Goal: find which of 9 point defects in crystals that contain hafnium has a maximum gap near the Fermi level of 2.66 eV, within 0.08 eV. The maximum gap near the Fermi level is calculated for one candidate at a time with r2SCAN in GPAW 26.7.0.

Distance to the site's neighbours of each candidate, from earlier calculations:

| candidate | crystal structure | defect | mean distance to neighbours (Å) |
|---|---|---|---|
| Hf3SeS5 | – | 20% As, sheet | 2.702 |
| ZrHf3Se8 | P-4m2 | 12.5% Cl | 2.728 |
| Ba3HfTi2O9 | Pmm2 | Cl-doped, cell of 30 atoms | 2.483 |
| ZrHfS4 | – | 16.7% Ta, sheet | 2.472 |
| HfGeO4 | Cmmm | 25% F, −0.8% biaxial strain in the (010) plane | 2.075 |
| HfGeSn2O8 | Immm | In-doped, cell of 24 atoms | 2.133 |
| HfSeS | – | I-doped, sheet, cell of 27 atoms | 3.015 |
| HfO2 | rutile | 25% F | 2.293 |
| HfSiC2 | R3m | Ga-doped, cell of 28 atoms | 2.155 |

In point defects in crystals that contain hafnium, distance to the site's neighbours is a useful guide, since earlier results mostly pair a larger distance to the site's neighbours with a smaller maximum gap near the Fermi level. First candidate: ZrHfS4 with 16.7% Ta, with a maximum gap near the Fermi level of 1.35 eV. That is below the target, so the next candidate should have a smaller distance to the site's neighbours: HfGeO4 with 25% F, whose distance to the site's neighbours is 2.075 Å. It gives 2.61 eV. Close enough to 2.66 eV, so this crystal is the one looked for.